**Searching crystals of 5 elements for a wanted formation energy**

We have 9 crystals of 5 elements. We want one with a formation energy of -0.3951 eV/atom, give or take 0.0900 eV/atom. Each candidate is calculated in turn, using PBE in CP2K. From earlier calculations, we have the following values of mean nearest-neighbour distance.

```
candidate	mean nearest-neighbour distance (Å)
Na2AlGaSi4O12 (C2)	1.7367
Al2GaInSb2As2 (Fmm2)	2.5907
YNbSiGeO8 (I-4m2)	1.7829
Ta4WMoC2N4 (Cm)	2.2137
SrTiSnPbO6 (R3m)	2.1423
ZrAlIn2BO6 (R3m)	1.8314
Nb4ZnAl6Ag2Si3 (Pmm2)	2.6494
CoNi2PtSi2Ge2 (Pm)	2.3397
BaSrNiWO6 (F-43m)	2.1313
```

For crystals of 5 elements, past results show a trend. When the mean nearest-neighbour distance is larger, the formation energy is mostly higher as well. We let this guide the search.

1. The first candidate is YNbSiGeO8. Its formation energy comes out at -2.5444 eV/atom.
2. With the result below the target, the search moved to Al2GaInSb2As2, whose mean nearest-neighbour distance is larger at 2.5907 Å, and obtained -0.2528 eV/atom.
3. Since the value exceeds the target, the next candidate should have a smaller mean nearest-neighbour distance. This is Ta4WMoC2N4, at 2.2137 Å, which yields -0.9006 eV/atom.
4. To bring the value up, the next candidate has a larger mean nearest-neighbour distance: CoNi2PtSi2Ge2 (2.3397 Å). The result is -0.3682 eV/atom.

We have found the crystal we were looking for. The search is over.